The aim was to find, among 12 crystals with the wurtzite structure, a crystal whose band gap equals 0.75 eV to within 0.09 eV. Each candidate was calculated in turn using LDA in PySCF. The geometries were taken from earlier relaxations performed with PBE.

Below, the candidates are listed together with their previously known mean atomic mass.

```
candidate  mean atomic mass (u)
GaP                        50.3
PdS                        69.2
SiC                        20.0
GaN                        41.9
BN                         12.4
InSb                      118.3
InSi                       71.5
TaN                        97.5
AgTe                      117.7
AlP                        29.0
CdTe                      120.0
CdS                        72.2
```

Earlier data for crystals with the wurtzite structure suggest that the mean atomic mass and the band gap vary in opposite directions: where the mean atomic mass is higher, the band gap is mostly smaller. The choice of candidates followed this pattern. InSb was calculated first, with a band gap of 0.00 eV. Since the value was too low, TaN was calculated next, its mean atomic mass of 97.5 u being lower. The result was 0.00 eV. With the result below the target, the search moved to CdS, whose mean atomic mass is lower at 72.2 u, and obtained 0.77 eV. This crystal thus satisfies the target of 0.75 eV and concludes the search.